Which of these 11 crystals of four elements has an effective hole mass of 1.092 mₑ, within 0.060 mₑ? We calculate the effective hole mass one candidate at a time, using PBEsol in VASP 6.6.1.

Band gap for each candidate, known from earlier calculations:

```
candidate	band gap (eV)
MgCuHBr2 (P2/m)	1.40
ZrTi3SO7 (Cm)	1.81
Al3InSb2P2 (Fmm2)	0.43
ScGa3In2N6 (Cm)	1.14
Cd6Te3SeS2 (Cm)	0.43
AlGa2BP4 (Cm)	0.79
La2YNbO7 (Ama2)	2.96
MgSc2HfO6 (Imm2)	3.01
CaMg2SbAs (P-3m1)	0.89
Ti2AlNi2Sb (R3m)	0.49
Zn4TeSeS2 (P-42m)	1.07
```

The choice follows a trend seen in earlier results. For crystals of four elements, those with a larger band gap mostly have a larger effective hole mass.

AlGa2BP4 is calculated first and gives 0.255 mₑ. Too low. We choose ZrTi3SO7, with a larger band gap of 1.81 eV. It gives 2.268 mₑ. A straight line through the last two results puts the target at a band gap of about 1.21 eV. Of those left, ScGa3In2N6 comes nearest (1.14 eV). It gives 0.421 mₑ. By a straight line through the last two results, the target lies near 1.38 eV in band gap. MgCuHBr2 is closest at 1.40 eV. It gives 1.097 mₑ. This is the crystal in question, and the search is done.